**Screening crystals that contain indium by formation energy**

To find which of 13 crystals that contain indium reaches a formation energy of -0.79 eV/atom within 0.03 eV/atom, calculations with PBE+D3(BJ) in SIESTA 5.4.2 are made candidate by candidate.

Listed below is the volume per atom of each candidate, taken from earlier calculations.

```
candidate,volume per atom (Å³)
GaInAsN (I2_12_12_1),19.3
AlInBi2 (F-43m),35.6
In5As4P (R3m),28.3
Ga3InTe4 (P3m1),31.1
ZnIn2S4 (spinel),21.6
In2SbP (P-4m2),30.4
AlIn7P8 (P-42m),25.2
ZnIn2Se4 (I-42m),27.1
AlInP2 (F-43m),23.1
InAlN2 (Cm),13.0
Al2GaInO6 (R3),10.0
ZnIn2Se4 (Aem2),27.0
In4Se3S (P-6m2),28.7
```

Since earlier results for crystals that contain indium show a larger volume per atom mostly going with a higher formation energy, the candidates are chosen accordingly.

1. For AlInBi2, the first candidate, the result is 0.13 eV/atom.
2. With the result above the target, AlIn7P8 is chosen for its smaller volume per atom of 25.2 Å³. It gives -0.24 eV/atom.
3. Too high a result calls for a smaller volume per atom, and GaInAsN, with 19.3 Å³, gives -0.09 eV/atom.
4. Here the rule of thumb fails: GaInAsN moved the result away from the target, and the volume per atom is clearly not all that counts. The search proceeds. With the result above the target, Al2GaInO6 is chosen for its smaller volume per atom of 10.0 Å³. It gives -2.37 eV/atom.
5. With the result below the target, InAlN2 is chosen for its larger volume per atom of 13.0 Å³. It gives -0.78 eV/atom.

Since this is within the tolerance of the target value, this crystal is the one that was looked for, found after five runs.